For SrAg4SbAs (R3m), we search for the strain along [0001] under uniaxial stress that yields a density of 8.040 g/cm³, allowing a deviation of 0.006 g/cm³. Each trial is a calculation with PET-OMAD-S in UPET. A run is possible at each of -2.4, -1.6, -0.8 and 0 %, and these are the only settings we can use.

The first run, at -2.4 %, gives 8.117 g/cm³. The result up to this point is too high. It is known that stretching a crystal usually lowers its density, so the setting has to be shifted accordingly, and with -1.6 % the calculation gives 8.076 g/cm³. If the last two results are joined by a straight line, the target falls at about -0.90 %. The closest setting on offer is -0.8 %, which gives 8.036 g/cm³. The result is close enough to the target value of 8.040 g/cm³ to fall within the tolerance, and the search is complete after three runs.